# The Fermi velocity of CuPt (P4/mmm) as a function of pressure

We ask at which pressure the Fermi velocity of CuPt (P4/mmm) reaches 3.98 ×10⁵ m/s, within 0.01 ×10⁵ m/s. PBE calculations in CP2K answer this. Calculations are available only at 0, 3, 6, 9 and 12 GPa.

The search begins at 0 GPa, with a result of 3.95 ×10⁵ m/s. The search began at an end of the available settings. That result falls short of the target. The next candidate is 6 GPa, on the only side left. It yields 4.00 ×10⁵ m/s. The last two runs suggest, by a straight line, about 3.6 GPa. The closest setting we can use is 3 GPa. It yields 3.98 ×10⁵ m/s. This is within the tolerance of the target, so the search stops.

The table below lists all runs in the order in which they were made.

\begin{tabular}{lr}
\hline
pressure (GPa) & mean Fermi velocity (×10⁵ m/s) \\
\hline
0 & 3.95 \\
6 & 4.00 \\
3 & 3.98 \\
\hline
\end{tabular}